A crystal with a chosen minimum direct gap among crystals that contain molybdenum

Candidates from a set of 13 crystals that contain molybdenum are calculated one at a time with LDA in GPAW 26.7.0, until one shows a minimum direct gap of 1.461 eV within 0.020 eV. The calculations start from structures relaxed with r2SCAN+D3(BJ). The following table gives the mean atomic mass of each candidate, available before the search.

| candidate | mean atomic mass (u) |
|---|---|
| W3MoSeS7 (Pm) | 79.2 |
| WMoSe4 (Cm) | 99.3 |
| MoTe4Br (P-1) | 114.4 |
| Mo4Se5S3 (Cm) | 72.9 |
| MoTeS (P6_3mc) | 85.2 |
| WMoSe2S2 (Cm) | 83.6 |
| W2Mo2TeSe7 (Pm) | 103.3 |
| MoTeSe (P6_3mc) | 100.8 |
| CdMoTeO6 (P-42_1m) | 48.0 |
| WMoSe2S2 (P3m1) | 83.6 |
| Mo4Se7S (P3m1) | 80.7 |
| MoSe2 (R3m) | 84.6 |
| MoSeS (C2/m) | 69.0 |

Earlier results for crystals that contain molybdenum show that those with a higher mean atomic mass mostly have a smaller minimum direct gap, and this trend guides the choice among the candidates. A first calculation for MoTeSe gives 1.211 eV. The value falls short of the target, and we choose WMoSe4, whose mean atomic mass is lower at 99.3 u. It gives 1.293 eV. This is too low, so we turn to a crystal with a lower mean atomic mass: MoSe2, with 84.6 u, gives 1.451 eV. With this result, the search finds the crystal that matches the target of 1.461 eV.